Ba2ZrPbO6 (Fm-3m): setting the uniaxial stress by strain along [111] under uniaxial stress

We look for the strain along [111] under uniaxial stress that brings the uniaxial stress of Ba2ZrPbO6 (Fm-3m) to -0.829 GPa (tolerance 0.200 GPa), calculating with vdW-DF-C09 in SIESTA. Runs are restricted to -1, -0.5, +0.5 and +1 %, and no other settings can be requested.

We start at +0.5 % and obtain 0.910 GPa. The current result is too high, and more stretching needs more tensile stress. The search therefore moves to -0.5 % and obtains -0.926 GPa. This meets the target of -0.829 GPa within tolerance, and the search ends after two runs in total.